We seek, among 10 crystals of space group C2/m, one with a density of 8.69 g/cm³ (tolerance 0.20 g/cm³). Candidates are calculated one by one with PBE in VASP 6.6.1. Each candidate's mean atomic mass is already available and is listed here.

| candidate | mean atomic mass (u) |
|---|---|
| LuTaO4 | 69.99 |
| TiV2WSe8 | 80.45 |
| Ag2CO3 | 45.96 |
| Sc2GaInCd2O8 | 44.80 |
| Al2Ga2GeO8 | 30.31 |
| Mg2PdPt | 87.53 |
| Li2C3 | 9.98 |
| Hf6TaB7 | 94.83 |
| AlIn2Sb2N | 85.69 |
| NaSc2CuO4 | 30.06 |

Earlier results for crystals of space group C2/m show that those with a higher mean atomic mass mostly have a higher density. This guides the choice.

We begin with Sc2GaInCd2O8, which gives 5.58 g/cm³. Too low. We therefore take TiV2WSe8, whose mean atomic mass is higher (80.45 u), and obtain 6.56 g/cm³. Too low, so Mg2PdPt is tried next, with its higher mean atomic mass of 87.53 u. Result: 8.75 g/cm³. That is close enough to the target, so this crystal is the answer.